### Target lattice parameter c of TiO2 (P6_222) and the corresponding share of Ti replaced by Ge

The question is at which share of Ti replaced by Ge the lattice parameter c of TiO2 (P6_222) comes to 6.237 Å, within 0.020 Å. It was answered by calculations with LDA using CP2K. No settings other than 0, 33.3, 66.7 and 100 % can be used in the calculations.

The search was begun at 66.7 %, where 5.979 Å was obtained.

As the value was too low and the direction of change was not yet known, a second run was made at 100 %. It gave 5.823 Å.

According to a straight line through the two latest results, the target lies at about 12 %. At 0 %, the nearest possible setting, 6.225 Å was obtained.

This meets the target of 6.237 Å: at 0 %, 6.225 Å is obtained. The search required three runs.